The question was which of 13 crystals that contain nitrogen would give a maximum zone-centre phonon frequency without LO shift of 765 cm⁻¹, with a tolerance of 20 cm⁻¹. Candidates were calculated one after the other with PET-OMAD-S in UPET.

The mean nearest-neighbour distance of each candidate was already known from earlier calculations and is listed below.

| candidate | structure | mean nearest-neighbour distance (Å) |
|---|---|---|
| InBPN | R3m | 1.81 |
| Ga3AsN2 | I-4m2 | 2.06 |
| Pt2NCl | P-4m2 | 2.12 |
| Al3GaAs2N2 | Fmm2 | 2.09 |
| V2PNO | P2/m | 2.01 |
| Sn3N4 | P6_3/m | 2.03 |
| YAl2Ga3N6 | P-4m2 | 1.96 |
| TaV2WCN3 | P3m1 | 2.10 |
| SiGeSnN4 | Pm | 1.82 |
| Ti2Mo2CN3 | R3m | 2.10 |
| CaMg2N2 | P-3m1 | 2.21 |
| TaWMoN3 | P3m1 | 2.17 |
| GaIn3SbN3 | Pm | 2.16 |

For crystals that contain nitrogen, earlier results had shown that the mean nearest-neighbour distance and the maximum zone-centre phonon frequency without LO shift mostly moved in opposite directions, with a larger mean nearest-neighbour distance giving a lower maximum zone-centre phonon frequency without LO shift. We relied on this when choosing.

1. First, Ti2Mo2CN3 was calculated, giving a maximum zone-centre phonon frequency without LO shift of 687 cm⁻¹.
2. The value fell short of the target, so the search turned to a crystal with a smaller mean nearest-neighbour distance, Sn3N4 at 2.03 Å. The result was 755 cm⁻¹.

With this result close enough to 765 cm⁻¹, the search among the crystals was complete.